# A crystal with a set minimum direct gap, sought among crystals of three elements

Among 11 crystals of three elements, we seek one with a minimum direct gap of 2.05 eV (within 0.20 eV). Candidates are calculated singly, with mTASK in VASP, until one meets this. The calculations use structures that had previously been relaxed with r2SCAN.

The mean atomic mass of each candidate is known already. The values are these:

| candidate | structure | mean atomic mass (u) |
|---|---|---|
| TlAgS | Pnma | 114.8 |
| NaTaO2 | P6_3/mmc | 59.0 |
| MgMoN2 | P6_3/mmc | 37.1 |
| KTaO2 | P6_3/mmc | 63.0 |
| HfSi3O8 | C2/m | 32.6 |
| MgSO4 | Cmcm | 20.1 |
| Ag2SnTe3 | Cmc2_1 | 119.5 |
| Cd3HgTe4 | P3m1 | 131.0 |
| GaIn3Sb4 | Pmm2 | 112.7 |
| Al2CO | I-42d | 20.5 |
| LiTaO2 | P6_3/mmc | 55.0 |

Among crystals of three elements, a higher mean atomic mass has mostly gone together with a smaller minimum direct gap in earlier results, and this is used to choose among the candidates.

The search begins with MgSO4, for which the calculation gives 9.50 eV. As the result lies above the target, the next choice is Ag2SnTe3, with a higher mean atomic mass of 119.5 u. It gives 0.48 eV. Assuming a straight line through the last two results gives an estimated mean atomic mass of 102.2 u. Of the candidates still open, GaIn3Sb4, with 112.7 u, is closest. It gives 0.26 eV. The result for GaIn3Sb4 runs against the expected tendency and moves away from the target. Other things besides mean atomic mass must play a part, so the search continues. As the result lies below the target, the next choice is KTaO2, with a lower mean atomic mass of 63.0 u. It gives 2.24 eV. That matches the target, 2.05 eV, and the search ends here.